Reaching a chosen density in SiGe3O8 (Cmmm) by adjusting biaxial strain in the (001) plane

At which biaxial strain in the (001) plane does the density of SiGe3O8 (Cmmm) reach 5.51 g/cm³, within 0.01 g/cm³? To answer this, calculations with PET-OMAD-S in UPET 0.3.1 are run at several settings. A run is possible at each of 0, +1, +2 and +3 %, and these are the only settings we can use.

Starting at 0 %, we obtain 5.74 g/cm³. The result up to this point is too high. It is known that stretching a crystal usually lowers its density, so the setting has to be shifted accordingly, and with +2 % the calculation gives 5.58 g/cm³. The linear estimate based on the two most recent runs is about +2.9 %. Since +3 % is the nearest setting available, we calculate there and find 5.50 g/cm³. This lies within the tolerance of the target, so the search ends here.